The task: find the pressure at which Mg2TeS (P4/mmm) has a minimum direct gap of 1.38 eV, give or take 0.01 eV. Calculations with PBE, run in ABINIT, will answer it. Before these calculations, the crystal structures had been relaxed with r2SCAN. Before you choose, check which settings are available. The calculations exist only for 0, 2, 4 and 8 GPa.

Our first try is at 0 GPa, and it gives 1.25 eV.

Because we started at an extreme setting and the result was too low, there is only one direction left to go. Next comes 2 GPa, which gives 1.29 eV.

Next, we draw a straight line through the last two points. It meets the target near 6.5 GPa, so we run at 8 GPa, the closest setting, and get 1.38 eV.

That is within the tolerance of the target, so the search is finished.